### Matching a given defect formation energy among point defects in crystals that contain barium

The aim is to find which of 10 point defects in crystals that contain barium has a defect formation energy of 2.33 eV, within 0.30 eV. The defect formation energy is calculated for one candidate at a time with PET-OMat-S in UPET. The candidates and their outward shifts of the neighbours, taken from earlier calculations, are as follows.

```
candidate	crystal structure	defect	mean outward shift of neighbours (Å)
Ba3Zn2Au2P4	P-3m1	P-on-Au antisite, cell of 33 atoms	0.05
Ba3Hf2SnO9	P-3m1	Sn-on-Hf antisite, cell of 30 atoms	0.01
BaB6	Pm-3m	Ba vacancy, cell of 27 atoms	-0.01
BaAlGe	P-6m2	Ge vacancy, cell of 23 atoms	-0.09
BaSnO3	cubic perovskite	Sn vacancy, cell of 34 atoms	0.16
Ba3CaCl4F4	I4mm	Ba vacancy (site 1 of 2), cell of 23 atoms	0.39
BaSrAl8	C2/m	Al vacancy (site 2 of 3), cell of 29 atoms	-0.11
BaSi6N8O	Imm2	Si vacancy (next to 3 N and 1 O), cell of 31 atoms	0.14
BaHfS3	I4/mcm	Hf vacancy, cell of 29 atoms	-0.08
BaRu2P2	I4/mmm	P vacancy, cell of 24 atoms	0.00
```

Among point defects in crystals that contain barium, earlier calculations indicate that those with a larger outward shift of the neighbours generally also have a higher defect formation energy, and the selection was made on this basis.

The search begins with the Hf vacancy in BaHfS3, which gives 8.35 eV. The result lies above the target, so the Al vacancy in BaSrAl8, whose outward shift of the neighbours is smaller at -0.11 Å, is calculated next. It yields 1.09 eV. The value falls short of the target. The next candidate therefore has a larger outward shift of the neighbours: the Ge vacancy in BaAlGe, at -0.09 Å, which gives 2.25 eV. This crystal is therefore the one sought.